Target: a minimum optical phonon frequency of 29.8 cm⁻¹ ± 3.0 cm⁻¹ for PbTiO3 (P4mm), by adjusting the pressure. Calculations: PET-OMAD-S, UPET 0.3.1. The calculations can be run at 0, 5, 10 and 20 GPa and at no other settings.

The search begins at 10 GPa, with a result of 39.9 cm⁻¹. The result lies above the target. To find the direction, a second run at 5 GPa follows, giving 63.0 cm⁻¹. The last step went the wrong way, so the next run is at 20 GPa, on the other side. It gives 28.5 cm⁻¹. This is within the tolerance, so the search ends. The runs suggest, by interpolation, that exactly 29.8 cm⁻¹ lies at about 18.86 GPa.